The search looks among 11 films with (110) faces that contain oxygen for one with a band gap of 1.05 eV ± 0.10 eV. Candidates are calculated one by one with PBEsol in Quantum ESPRESSO. For each candidate, the mean nearest-neighbour distance is known from earlier calculations:

| candidate | crystal structure | film | mean nearest-neighbour distance (Å) |
|---|---|---|---|
| In2Si2O7(110) | C2/m | 5.2 Å | 1.722 |
| MgO(110) | rock salt | 14.9 Å | 2.064 |
| RbAuO(110) | I4/mmm | 20.9 Å | 2.283 |
| SiGeO4(110) | C222_1 | 10.0 Å | 1.661 |
| TaCrO4(110) | I4_1md | 4.7 Å | 1.869 |
| SrO(110) | rock salt | 5.4 Å | 2.477 |
| AlGaO3(110) | C2/m | 11.6 Å | 1.779 |
| Ba2MgSO6(110) | Fm-3m | 11.0 Å | 1.944 |
| Zn2GeO4(110) | I-42d | 7.6 Å | 1.807 |
| HfSiO4(110) | I4_1/amd | 4.6 Å | 1.727 |
| NbO(110) | Pm-3m | 3.9 Å | 1.989 |

Earlier results for films with (110) faces that contain oxygen show that those with a larger mean nearest-neighbour distance mostly have a smaller band gap. This guides the choice of candidates.

For SiGeO4(110), the first candidate, the band gap comes out at 3.78 eV. The result exceeds the target. Moving to a larger mean nearest-neighbour distance, we take RbAuO(110) (2.283 Å), which gives 1.44 eV. Joining the last two results by a straight line gives a mean nearest-neighbour distance of roughly 2.387 Å. Among those left, SrO(110) is nearest at 2.477 Å. It yields 1.08 eV. The search therefore ends: this is the crystal sought.